Adjusting the share of Sb replaced by P to set the bulk modulus of AlSb (zinc blende)

At which share of Sb replaced by P does the bulk modulus of AlSb (zinc blende) reach 54.5 GPa, within 2.0 GPa? We answer this with a series of PBE calculations in VASP. Only the settings 0, 25, 50, 75 and 100 % were available for the calculations, and any answer must be drawn from them.

The first run, at 100 %, gives 82.9 GPa. With the first run at a limit of the range and its value too high, the search could move in one direction only. It turned next to 50 %, and the result was 63.0 GPa. A straight line through the last two runs reaches the target at about 29 %. The nearest available setting is 25 %, which gives 55.8 GPa. This meets the target of 54.5 GPa within the tolerance, and the search stops.